At which biaxial strain in the (001) plane does ReO3 (ReO3 type) have a basal-plane Drude plasma energy of 5.70 eV, within 0.03 eV? To find out, we run PBEsol calculations in the unnamed plane-wave code at several settings. Calculations are available only at -2.4, -1.2, +1.2 and +2.4 %, so the answer has to be chosen from among these settings.

Starting at -2.4 %, the result is 6.15 eV.

We started at one end of the available settings, and the value there is too high. Only the settings on the opposite side can help, so the next run uses -1.2 % and yields 6.00 eV.

Taking the last two runs as points on a straight line puts the target at roughly +1.2 %. Running at +1.2 %, as near to that as the settings allow, gives 5.68 eV.

This is within the tolerance, so the search ends here after three runs.